Crystals of two elements: matching a target minimum direct gap

Among 10 crystals of two elements, one with a minimum direct gap of 2.5 eV is sought. The tolerance is 0.3 eV. Candidates are calculated one after the other with G0W0@LDA in ABINIT 10.8.3. Relaxation of the structures was done first, with LDA. The table below gives the known mean atomic mass of each candidate.

\begin{tabular}{lr}
\hline
candidate & mean atomic mass (u) \\
\hline
AlN (NiAs type) & 20.5 \\
K3Sb (Fm-3m) & 59.8 \\
Cu2O (Pn-3m) & 47.7 \\
MgO (wurtzite) & 20.2 \\
ZnO (wurtzite) & 40.7 \\
TiO2 (Fd-3m) & 26.6 \\
MgF2 (rutile) & 20.8 \\
AlSb (zinc blende) & 74.4 \\
GaAs (zinc blende) & 72.3 \\
SiO2 (rutile) & 20.0 \\
\hline
\end{tabular}

Among crystals of two elements, a higher mean atomic mass mostly goes with a smaller minimum direct gap. Earlier results show this. The choice of candidate follows from it.

The opening candidate is GaAs, with a result of 1.2 eV.

Too low. The next pick is K3Sb, whose mean atomic mass is lower, at 59.8 u. The result is 1.8 eV.

The last two results suggest, on a straight line, a mean atomic mass of about 45.2 u. The nearest candidate still open is Cu2O (47.7 u). Its result is 1.3 eV.

The value for Cu2O lies further off than before. Other things besides the mean atomic mass matter. The search proceeds. Because the result is too low, ZnO is calculated next, as its mean atomic mass of 40.7 u is lower. It gives 2.6 eV.

This is the crystal sought. The search is complete.